# The mean nearest-neighbour distance of NaLaSn2O6 (Fm-3m) as a function of the pressure

To find the pressure that brings the mean nearest-neighbour distance of NaLaSn2O6 (Fm-3m) to 2.1930 Å within 0.0020 Å, a series of SevenNet-l3i5 calculations was run in SevenNet. Calculations are, however, available only at 0, 2.5, 5 and 10 GPa, so the answer must be drawn from these settings alone.

The first run, at 0 GPa, gives 2.2047 Å. Because pressure usually brings the atoms closer together, a value that is too high indicates which side of the range to explore. The next run, at 5 GPa, yields 2.1824 Å.

A linear estimate from the last two points places the target near 2.6 GPa, so the next run is at 2.5 GPa, the closest setting available. It gives 2.1931 Å. This falls within the tolerance, and the search concludes after three runs.